## A crystal with a specified ionisation energy from among films that contain potassium

Among 9 films that contain potassium, we searched for one with an ionisation energy of 5.67 eV, within 0.10 eV, calculating one candidate at a time with VASP 6.6.1 at the PBE+D3(BJ) level. All calculations were carried out on structures that had been relaxed beforehand using PBEsol. Earlier calculations provide the band gap for every candidate, as summarized below.

```
candidate        crystal structure    film  band gap (eV)
KCl(001)                 rock salt  18.7 Å           5.08
CsKBr2(11-20)                P-3m1   9.4 Å           4.06
KNaLi2Te2(110)                Pmma   4.6 Å           2.09
KF(110)                  rock salt   7.5 Å           4.68
KClO4(001)                    Pnma  10.9 Å           5.59
KHS(110)                    P2_1/m   9.5 Å           3.24
KC(100)                       Immm   4.7 Å           2.71
K2Be2AsP(11-20)              P-6m2   7.6 Å           1.56
KAgSiO3(001)                  C2/c  10.0 Å           2.17
```

In earlier results for films that contain potassium, crystals with a larger band gap mostly had a higher ionisation energy as well, which guides the selection here.

Calculated first, KNaLi2Te2(110) has an ionisation energy of 3.93 eV. With the result below the target, we turned to CsKBr2(11-20), whose band gap of 4.06 eV is larger, and found 5.73 eV. This crystal is therefore the one that was looked for, and the search ends after two runs.